## The work function across films with (001) faces that contain arsenic: looking for a given value

The goal is to find which of 8 films with (001) faces that contain arsenic has a work function of 5.35 eV, within 0.04 eV. The work function is calculated with r2SCAN in VASP 6.6.1, one candidate at a time. The table below lists the mean nearest-neighbour distance of each candidate. These values come from earlier calculations.

| candidate | crystal structure | film | mean nearest-neighbour distance (Å) |
|---|---|---|---|
| AlAs(001) | rock salt | 10.5 Å | 2.5487 |
| PdAs2(001) | Pa-3 | 12.0 Å | 2.4383 |
| NiAs2(001) | Pnnm | 3.6 Å | 2.2694 |
| RuAs(001) | Pnma | 6.3 Å | 2.4372 |
| PtSbAs(001) | P2_13 | 9.3 Å | 2.5107 |
| LiCoAs(001) | P4/nmm | 12.1 Å | 2.4396 |
| PdPtAs4(001) | P2_1/c | 9.0 Å | 2.4405 |
| YAs(001) | rock salt | 23.0 Å | 2.8887 |

Among films with (001) faces that contain arsenic, a larger mean nearest-neighbour distance mostly goes with a smaller work function. This is known from earlier results. It helps us choose the next candidate.

1. I started with PtSbAs(001). The calculation gives 5.04 eV.
2. The result falls short of the target. The next crystal needs a smaller mean nearest-neighbour distance. PdPtAs4(001) fits this with 2.4405 Å. Its result is 5.13 eV.
3. The last result is below the target. So I looked for a smaller mean nearest-neighbour distance. RuAs(001) has a mean nearest-neighbour distance of 2.4372 Å and gives 5.06 eV.
4. The rule of thumb did not work for RuAs(001). Its result moved away from the target. Clearly, the mean nearest-neighbour distance is not the only factor. The search goes on. Since the value is too low, the search moves to a smaller mean nearest-neighbour distance. The next candidate is NiAs2(001), with 2.2694 Å. It gives 5.32 eV.

The target of 5.35 eV is met within the tolerance. The search over crystals took four runs.